Target: band gap of 0.38 eV for ScGe2SbTe5 (P3m1), within 0.01 eV. Setting to vary: pressure. Calculations with rev-vdW-DF2 in VASP. The available settings are 0, 0.5, 1 and 2 GPa. Nothing in between can be run.

Run 1, at 1 GPa, gives 0.35 eV. Under the target. A second setting is needed, 0.5 GPa. Result is 0.39 eV. Target met. 0.5 GPa gives 0.39 eV. Total: two runs.